## Setting the strain along [001] under uniaxial stress to reach a wanted minimum direct gap for K2O (antifluorite)

We want the strain along [001] under uniaxial stress that brings the minimum direct gap of K2O (antifluorite) to 3.811 eV, with a tolerance of 0.006 eV. To find it, we run calculations with HSE06@PBE in GPAW 26.7.0 at several settings. Keep in mind that the geometries come from an earlier relaxation with PBEsol. The available settings are limited to -1.6, -0.8, 0, +0.8 and +1.6 %.

At 0 %, the first calculation gives 3.841 eV.
Too high so far. To see which way the value moves, we make a second run at +1.6 %, which gives 3.777 eV.
A straight line through the last two runs reaches the target at about +0.75 %. The nearest available setting is +0.8 %, and it gives 3.809 eV.
That is close enough to the target of 3.811 eV, and we can stop.